For CuSbF4 (Cmmm), the pressure giving a lattice parameter c of 3.6797 Å within 0.0040 Å is located by calculations with PET-MAD-S 1.6 in UPET 0.3.1. Runs can be performed at 0, 2, 4, 6 and 8 GPa, and at no other setting.

Run 1 is made at 0 GPa and gives 3.6570 Å. The first run used the extreme setting at one end of the available range, and its value was already too low. Only settings on one side of it could therefore raise the value, and the next run used 4 GPa, which gave 3.7035 Å.

Linear estimation from the last two runs places the target near 2.0 GPa. The closest available setting, 2 GPa, gives 3.6802 Å. This lies within the tolerance of the target value, and the search ends here.

The runs described above are given in the table below in chronological order.

```
pressure (GPa),c (Å)
0,3.6570
4,3.7035
2,3.6802
```